To locate the strain along [100] under uniaxial stress at which Ta2Nb3C5 (Immm) attains a transverse strain of 0.336 % within 0.030 %, we performed r2SCAN calculations in VASP at several settings. The setup permits computations at -1.5, -0.75, +0.75 and +1.5 %, and no further settings are included in the series.

The first run, at +0.75 %, gives −0.167 %. As the current result is too low and a crystal that is stretched in one direction usually shrinks across it, the search continues on the side this indicates, with −0.75 %. That run gives 0.173 %. A linear estimate based on the two latest runs puts the target near −1.47 %. Running at −1.5 %, the nearest available setting, we obtain 0.350 %. The result therefore agrees with the target of 0.336 % within the tolerance, and no further runs are needed.